Biaxial strain in the (0001) plane and the mean nearest-neighbour distance of TiSiC2 (P3m1)

The runs below seek the biaxial strain in the (0001) plane at which TiSiC2 (P3m1) has a mean nearest-neighbour distance of 1.9240 Å, within 0.0009 Å. All of them were carried out with PBE in GPAW. Calculations in this data set can be run only at -2.4, -1.2, 0, +1.2 and +2.4 %, and no intermediate settings are available.

The first run, at 0 %, gives 1.9282 Å. The result up to here was too high. Given that stretching a crystal usually moves its atoms apart, the appropriate next setting was -1.2 %, and it gave 1.9237 Å.

This meets the target of 1.9240 Å within the tolerance, and the search stopped after two runs in total. By interpolation between the calculated points, the value would be exactly 1.9240 Å at about -1.12 %.